**Crystals of space group R3m: screening by maximum zone-centre phonon frequency without LO shift**

Search among 15 crystals of space group R3m for a maximum zone-centre phonon frequency without LO shift of 696 cm⁻¹, tolerance 20 cm⁻¹. Each candidate run separately with PBEsol in VASP. The table lists the bulk modulus for each candidate. These values come from earlier calculations.

| candidate | bulk modulus (GPa) |
|---|---|
| Al2NiCu | 124.7 |
| Al3In2As5 | 64.8 |
| Ga3B2P5 | 104.9 |
| Al4SbAs3 | 66.1 |
| GeSe | 49.5 |
| AlBPN | 171.7 |
| MgZnS2 | 67.1 |
| Ga4In3Sb7 | 46.8 |
| MgCdTe2 | 38.9 |
| Ga3In2N5 | 159.8 |
| Mg2Zn3Se2S3 | 63.5 |
| AlGa2InSb4 | 49.2 |
| GaInSb2 | 46.1 |
| CuAuI2 | 45.5 |
| Al4AsP3 | 83.0 |

Earlier results on crystals of space group R3m: bulk modulus and maximum zone-centre phonon frequency without LO shift mostly rise together. A higher bulk modulus usually means a higher maximum zone-centre phonon frequency without LO shift. This guides which candidate to try.

Began with Al2NiCu, which gives 362 cm⁻¹.

This is below the target, so a crystal with a higher bulk modulus is next: AlBPN, with 171.7 GPa. It gives 858 cm⁻¹.

Linear estimate for bulk modulus: 156.3 GPa. Ga3In2N5 is closest among those left, with 159.8 GPa. Value 697 cm⁻¹.

The crystal we looked for is found. The search ends.